Target: a volume per atom of 34.52 Å³ for AlSb (zinc blende), within 0.30 Å³. Variable: share of Al replaced by In. Method: PBE in SIESTA. The available settings are limited to 0, 25, 50 and 75 %.

Starting at 50 %, the calculation gives 33.47 Å³. Since the value is too low and a single run gives no direction, the next run is at 75 %. Result: 35.21 Å³. The search ends without a match. Settings 50 % and 75 % are adjacent and bracket the target of 34.52 Å³. Neither result is within tolerance. Closest: 75 %, with 35.21 Å³. A straight line between them gives about 65 %.